## Crystals of space group R3m that contain sulfur screened for band gap

The task is to find which of 14 crystals of space group R3m that contain sulfur has a band gap of 1.85 eV, within 0.07 eV. The band gap is calculated for one candidate at a time with PBE in Quantum ESPRESSO. Values of formation energy for each candidate, from earlier calculations, are listed below.

| candidate | formation energy (eV/atom) |
|---|---|
| KLaTeS | −1.695 |
| Cd4TeSeS2 | −0.557 |
| Hg4TeSeS2 | −0.126 |
| Mg5Te4S | −0.948 |
| Zn2Pb3Se2S3 | −0.472 |
| Zn4TeSeS2 | −0.647 |
| ZnCdSeS | −0.680 |
| Mg2Zn3Se2S3 | −0.977 |
| Hg5Te2Se2S | −0.140 |
| Mn2TeS | −0.252 |
| Ge3PbSe3S | −0.282 |
| Cd5Hg3SeS7 | −0.451 |
| LiBS2 | −0.537 |
| ZnHg4S5 | −0.243 |

Among crystals of space group R3m that contain sulfur, a higher formation energy has mostly been found together with a smaller band gap in earlier results. This trend is used to select candidates.

1. For ZnCdSeS, the first candidate, the calculated band gap is 1.02 eV.
2. Below target. Next is Mg5Te4S, with a lower formation energy (−0.948 eV/atom). Result: 1.84 eV.

With this result the target of 1.85 eV is met. This is the crystal sought.